**Which of the crystals that contain cadmium has the wanted volume per atom**

Task: among 12 crystals that contain cadmium, identify one whose volume per atom is 27.340 Å³ to within 0.800 Å³. The volume per atom is obtained with PET-OMat-S calculations in UPET, one crystal at a time. For every candidate the mean atomic mass is known in advance:

| candidate | mean atomic mass (u) |
|---|---|
| CaCdF4 (R-3m) | 38.1 |
| ZnCd5O6 (R32) | 60.3 |
| Cd2TeS (Cm) | 96.1 |
| CdSb2 (Pna2_1) | 118.6 |
| Ba3Cd2As4 (C2/m) | 104.1 |
| CdHg6Te4Se3 (R3m) | 147.4 |
| Zn4CdTe2Se2S (Cm) | 81.9 |
| Cd2Ge2Te2SeS (Pmm2) | 92.0 |
| CdAgAsS3 (Cc) | 65.2 |
| MgCdTe2 (P-4m2) | 98.0 |
| MnCdTe2 (I-42d) | 105.6 |
| KCdF3 (cubic perovskite) | 41.7 |

Among crystals that contain cadmium, a higher mean atomic mass has mostly gone with a larger volume per atom in earlier results, and we use this to choose.

Starting with MnCdTe2, the calculated volume per atom is 33.973 Å³.

Too high. We therefore take Cd2Ge2Te2SeS, whose mean atomic mass is lower (92.0 u), and obtain 27.180 Å³.

That matches the target within the tolerance, and the search is complete after two runs.